**Adjusting biaxial strain in the (001) plane to reach a target Fermi velocity in LaH2 (fluorite)**

For LaH2 (fluorite), the biaxial strain in the (001) plane is varied until the Fermi velocity comes to 5.04 ×10⁵ m/s within 0.01 ×10⁵ m/s, with each run calculated by LDA in VASP. At present, the calculations can be carried out at 0, +1, +2 and +3 % only.

The first run, at +3 %, gives 4.97 ×10⁵ m/s. Too low at the extreme setting means the remaining settings are all on one side. The next run uses +1 % and returns 5.09 ×10⁵ m/s. Following a linear estimate from the last two results, the target lies near +1.8 %, so the next run is at +2 %. It gives 5.04 ×10⁵ m/s. The search is complete after three runs, since the value meets the tolerance.